Finding a crystal with a given density among crystals that contain arsenic

The task is to find, among 13 crystals that contain arsenic, a crystal whose density is 7.21 g/cm³ within 0.05 g/cm³. We use vdW-DF-cx in SIESTA and calculate one candidate after the other.

For every candidate, the mean atomic mass is known in advance. Here are the values:

```
candidate,mean atomic mass (u)
Al2Ga2Sb3As (Cm),79
AlGa2As2P (Cm),58
Ga8Sb3As5 (Cm),81
In5Sb4As (R3m),114
BaMgAsF (P4/nmm),64
Y2AsPO8 (I-4m2),34
Al5As4P (R3m),47
Ga3InAsP3 (Amm2),61
As2Se3 (C2/m),77
BiAsTe2 (P3m1),135
AlInSbAs (Pmm2),85
In4As3P (Pmm2),89
Ba6AsPN2 (Fm-3m),96
```

To choose the next candidate, we use a trend seen in earlier results for crystals that contain arsenic: those with a higher mean atomic mass mostly have a higher density.

First we calculate AlGa2As2P and obtain 4.25 g/cm³. The value is too low, so we choose BiAsTe2, which has a higher mean atomic mass of 135 u. The calculation gives 7.23 g/cm³. The result is within the tolerance, and this crystal is the one the search was after.